**Searching films that contain selenium for a given ionisation energy**

The ionisation energy is to be 4.478 eV, within 0.050 eV, for one of 11 films that contain selenium. Candidates are calculated singly with PBEsol, using Quantum ESPRESSO.

We begin with the mean nearest-neighbour distance of each candidate, known from earlier calculations.

| candidate | crystal structure | film | mean nearest-neighbour distance (Å) |
|---|---|---|---|
| Zn2TeSe(11-20) | P3m1 | 4.1 Å | 2.4179 |
| Hg3SeS2(110) | – | 12 Å, Se at the surface | 2.5092 |
| Sb4Te3Se3(110) | P-1 | 14.0 Å | 2.7567 |
| Cd3TeSe2(10-10) | P6_3mc | 7.6 Å | 2.6214 |
| MgPbSeS(11-20) | R3m | 6.0 Å | 2.5802 |
| CdHgTeSe(11-20) | P3m1 | 4.5 Å | 2.6092 |
| ZnCd3Se4(11-20) | P3m1 | 4.2 Å | 2.4904 |
| Sc2GeTe2Se2(100) | Imm2 | 5.6 Å | 2.6069 |
| Cd5Te4Se(100) | I-4m2 | 9.1 Å | 2.7233 |
| Pb2TeSe(110) | Pmc2_1 | 6.3 Å | 2.9025 |
| Pb4SeS3(10-10) | R-3m | 3.6 Å | 2.6590 |

For films that contain selenium, earlier results show the ionisation energy is mostly lower where the mean nearest-neighbour distance is larger. That points the way. We begin with ZnCd3Se4(11-20), which gives 5.941 eV. Above target, so the next candidate has a larger mean nearest-neighbour distance. This is Pb2TeSe(110), at 2.9025 Å, giving 4.494 eV. This is the crystal we were looking for, so the search ends here.